The question is which biaxial strain in the (0001) plane brings the density of Al3InO6 (R3) to 5.081 g/cm³, within 0.010 g/cm³. It is answered by PBEsol+D3(BJ) calculations carried out with SIESTA. Runs are available at -2, -1, 0, +1 and +2 % and at no intermediate or further settings.

A first run at 0 % results in 5.157 g/cm³. The result so far is too high. Since stretching a crystal usually lowers its density, the next run used +1 %, which gave 5.087 g/cm³. This is sufficiently close to the target of 5.081 g/cm³, so the search ends after two runs.